One by one, 9 films with (100) faces can be calculated with r2SCAN in VASP. The question is which of them has a minimum direct gap of 3.9 eV, within 0.1 eV.

Earlier calculations supply one number per candidate, the mean nearest-neighbour distance:

\begin{tabular}{lrrr}
\hline
candidate & crystal structure & film & mean nearest-neighbour distance (Å) \\
\hline
ZrSO(100) & P4/nmm & 5.4 Å & 2.2788 \\
Al2Ga3Sb5(100) & Imm2 & 4.3 Å & 2.6094 \\
TaAlO4(100) & C2/m & 5.8 Å & 1.8361 \\
Mg2Ge3O8(100) & C2/m & 4.9 Å & 1.8766 \\
AlInP2(100) & P-4m2 & 6.0 Å & 2.4215 \\
CdHg4Te5(100) & I-4m2 & 9.2 Å & 2.7807 \\
Mg2SeS(100) & Pmmn & 3.8 Å & 2.3988 \\
GaIn4As5(100) & I-4 & 14.2 Å & 2.5917 \\
GaIn2Sb3(100) & Imm2 & 6.8 Å & 2.7226 \\
\hline
\end{tabular}

The search is guided by earlier results for films with (100) faces, in which a larger mean nearest-neighbour distance usually came with a smaller minimum direct gap.

The first candidate is CdHg4Te5(100), with a minimum direct gap of 1.0 eV.

The value falls short, which calls for a smaller mean nearest-neighbour distance. Next comes ZrSO(100), with 2.2788 Å, and it yields 2.0 eV.

The value is below the target, so the next choice is TaAlO4(100), with a smaller mean nearest-neighbour distance of 1.8361 Å, and it gives 4.9 eV.

A linear estimate from the last two results points to a mean nearest-neighbour distance near 1.9888 Å. The closest remaining candidate is Mg2Ge3O8(100), with 1.8766 Å, and its result is 3.9 eV.

The value lies within the tolerance, which makes this crystal the answer to the search.